This entry records the search for a crystal, among 9 crystals that contain mercury, with a maximum atomic spin moment of 7.1 μB, within 0.2 μB. The maximum atomic spin moment is calculated with PBE+U in VASP 6.6.1, one candidate at a time.

Previous calculations give the following values of the volume per atom for the candidates.

| candidate | structure | volume per atom (Å³) |
|---|---|---|
| Gd8CoHg3 | P6_3mc | 27.80 |
| V3HgO7 | R-3 | 13.61 |
| LiCrHgF6 | P-31c | 13.14 |
| FeHg3OF6 | P6_3mc | 15.23 |
| MnGaHgF6 | P321 | 14.86 |
| CaFeHgF6 | P-31c | 15.64 |
| Eu4LuHg24 | I-43m | 26.96 |
| Fe5HgO8 | I-4m2 | 12.00 |
| Mn5HgO8 | F-43m | 12.35 |

Earlier results for crystals that contain mercury show that those with a larger volume per atom mostly have a larger maximum atomic spin moment. This trend guides the choice of the next candidate.

The search begins with V3HgO7, for which the calculated maximum atomic spin moment is 1.0 μB.

This lies below the target. With its larger volume per atom of 26.96 Å³, Eu4LuHg24 is calculated next and gives 6.8 μB.

A linear estimate from the two most recent results places the target near a volume per atom of 27.65 Å³. The closest remaining candidate is Gd8CoHg3 (27.80 Å³), which yields 7.1 μB.

The result is within the tolerance, and the search ends with this crystal.